At what pressure does MgSnN2 (P3m1) get a maximum zone-centre phonon frequency without LO shift of 673 cm⁻¹, within 3 cm⁻¹? Calculations with PBEsol in VASP answer that. Settings other than 0, 4, 8, 12 and 16 GPa could not be run, so only those values are covered.

First try: 12 GPa, which gives 701 cm⁻¹. To see which way to go from a value that is too high, a second run at 8 GPa is needed. It gives 689 cm⁻¹. From a linear estimate through the last two runs, the target should be near 2.7 GPa. The closest available setting, 4 GPa, gives 674 cm⁻¹. With that, the target is met within tolerance and no further runs are needed.

Here are all the runs described above, in the order I made them:

```
pressure (GPa)  max. phonon at Γ, no LO shift (cm⁻¹)
12                                               701
8                                                689
4                                                674
```